Calculations with PBE+D3, carried out in CP2K for one candidate after another, are used to find which of 14 crystals that contain oxygen has a band gap of 5.6 eV within 0.1 eV. Values of the mean nearest-neighbour distance, known from earlier calculations, are available for all candidates and are gathered below.

```
candidate          structure  mean nearest-neighbour distance (Å)
CsLiSO                  P3m1                                2.169
Ba2BiSbO6                R-3                                2.229
ZnCdSn2O6                 R3                                2.085
NaInCu2O4               Amm2                                1.962
Bi4PBrO4                C2/m                                2.440
Ba2Tl2CuO6              Cmce                                2.176
SnSiO4                  Cmmm                                1.851
LaAlO3      cubic perovskite                                2.055
Al2SiO5                 C2/c                                1.790
CdHgO2                  P3m1                                2.244
AlGa2InO6                 R3                                1.948
AuHg3O2                 Pmma                                2.208
Cd2CuSnO4               P4mm                                2.139
MgZnCdO3                  Cm                                2.022
```

Within crystals that contain oxygen, earlier results show the band gap mostly falling as the mean nearest-neighbour distance rises, so that a larger mean nearest-neighbour distance points to a smaller band gap. This guides the selection.

1. The search starts with Bi4PBrO4. Its band gap is 0.3 eV.
2. Since the value falls short of the target, the search moves to SnSiO4, whose mean nearest-neighbour distance of 1.851 Å is smaller. Its result is 1.6 eV.
3. Below the target as it is, this result calls for a crystal with a smaller mean nearest-neighbour distance. The choice falls on Al2SiO5, with 1.790 Å, which gives 5.7 eV.

That matches the target of 5.6 eV within the tolerance, so this is the crystal that was looked for.